Choice of pressure for a target density of LiInCuS3 (Imm2)

For LiInCuS3 (Imm2), the pressure giving a density of 4.26 g/cm³ (within 0.02 g/cm³) is determined by PET-OMAD-S calculations in UPET. Runs can be made at 0, 1.5, 3, 4.5 and 6 GPa and at no other settings.

The first run, at 6 GPa, gives 4.64 g/cm³.

The current value is too high, and pressure raises the density. The search therefore moves to 3 GPa, which yields 4.46 g/cm³.

A straight line through the last two runs reaches the target at about −0.3 GPa. The nearest available setting, 0 GPa, gives 4.25 g/cm³.

This is within tolerance of the target, 4.26 g/cm³, and the search ends after three runs.

Summary of all runs in order of execution:

```
pressure (GPa)  density (g/cm³)
6                          4.64
3                          4.46
0                          4.25
```